Calculations with vdW-DF-C09 in SIESTA were used to determine the pressure at which the volume per atom of SnPbSb2 (R3m) reaches 36.8 Å³, within 0.2 Å³. No settings other than 0, 1, 2 and 3 GPa were considered in the calculations.

First, a run at 0 GPa is performed, giving 40.0 Å³. The next run used 1 GPa, which gave 38.5 Å³. This setting was chosen on the side indicated by physics, since pressure lowers the volume per atom and the preceding value was too high. The last two runs, joined by a straight line, place the target at about 2.1 GPa. At 2 GPa, the nearest setting available, 36.9 Å³ is obtained. The target 36.8 Å³ is thereby reached within the tolerance, and no further runs were made.